## Setting the density of states near the Fermi level of ZrHfN (Cmmm) by varying the thickness of a film with (010) faces

The aim is the thickness of a film with (010) faces at which ZrHfN (Cmmm) has a density of states near the Fermi level of 0.906 states/eV per atom, to within 0.010 states/eV per atom. Calculations use PBE in GPAW. Runs are restricted to 3.8, 7.7, 11.5 and 15.4 Å, and the search is confined to these settings.

The search begins at 7.7 Å, with a result of 0.741 states/eV per atom. Since the result is too low and a single run says nothing about direction, 3.8 Å is tried next. The result is 0.900 states/eV per atom. Since the result is within the tolerance, the search ends.